Finding the biaxial strain in the (0001) plane that gives Al2PN (P3m1) a chosen strain normal to the plane

At which biaxial strain in the (0001) plane does the strain normal to the plane of Al2PN (P3m1) reach 1.28 %, to within 0.10 %? Calculations with PBEsol in Quantum ESPRESSO answer the question. The available runs cover -2, -1, +1 and +2 % and nothing in between.

At +1 %, the first calculation yields −0.51 %. So far the result is too low, and a crystal that is stretched in a plane usually gets thinner across it. That points the search toward −1 %, where the value becomes 0.76 %.

A straight line through the last two runs reaches the target at about −1.8 %. The nearest available setting is −2 %, which gives 1.27 %. The value meets the target of 1.28 % within the tolerance. The search is complete after three runs.